At which pressure does the density of SrCl2 (fluorite) reach 3.150 g/cm³, within 0.020 g/cm³? Calculations with PBE in GPAW 26.7.0 are used to answer this question. Within this study, a crystal can be computed at 0, 1.5, 3 and 4.5 GPa only.

Starting at 0 GPa gives a value of 3.030 g/cm³.

It is well established that pressure raises the density. As the current result was too low, the setting 1.5 GPa was the sensible next choice, and it returned 3.152 g/cm³. The result falls within the tolerance, which concludes the search.